Target Debye temperature among crystals of space group P4mm

PBEsol calculations in VASP, one candidate at a time, seek a Debye temperature of 344 K (within 10 K) among 12 crystals of space group P4mm.

Earlier calculations give the following values of mean nearest-neighbour distance for the candidates:

```
candidate	mean nearest-neighbour distance (Å)
TiTaAlRu	2.6866
WSeO6	1.7257
ZnIrRuSn	2.6569
BaCa2AsP	2.8427
MnFeNiPd	2.5221
NaLiAg2Se2	2.7672
NbW2Mo	2.7397
CsKIBr	3.4150
MoTeO6	1.8499
TaAlCoIr	2.5438
TiAlCoCu	2.4948
AlCuIrRu	2.5267
```

Earlier results for crystals of space group P4mm show that a larger mean nearest-neighbour distance mostly goes with a lower Debye temperature. This guides the choice among the candidates.

First candidate: WSeO6, giving 481 K. To bring the value down, TiAlCoCu with a larger mean nearest-neighbour distance (2.4948 Å) is calculated next: 472 K. The result is too high, so BaCa2AsP follows, with a larger mean nearest-neighbour distance of 2.8427 Å. It yields 175 K. The last two results, joined by a straight line, reach the target at a mean nearest-neighbour distance of about 2.6447 Å. Of the remaining crystals, ZnIrRuSn with 2.6569 Å is closest. It gives 347 K. The result is within the tolerance, and this crystal is the one sought.